Finding the strain along [100] under uniaxial stress at which LiCoF4 (P2_1/c) reaches the wanted volume per atom

Using PBE in the unnamed plane-wave code, I looked for the strain along [100] under uniaxial stress that brings the volume per atom of LiCoF4 (P2_1/c) to 11.26 Å³, to within 0.01 Å³. I should say that runs are possible at -3, -2, -1 and 0 % and at nothing in between.

The first run, at 0 %, gave 11.31 Å³.

Up to now the value is too high. It is known that stretching a crystal usually gives it more volume. Following that, the search moves on to -2 %, where the result is 11.20 Å³.

A linear estimate from the last two runs gives about -0.9 %. The next run was therefore at -1 %, the nearest available setting, with a result of 11.26 Å³.

That meets the target within the tolerance, so there was no need to go further. In all, the search used three runs.

Here are all the runs described above, in the order I made them.

| strain (%) | volume per atom (Å³) |
|---|---|
| 0 | 11.31 |
| -2 | 11.20 |
| -1 | 11.26 |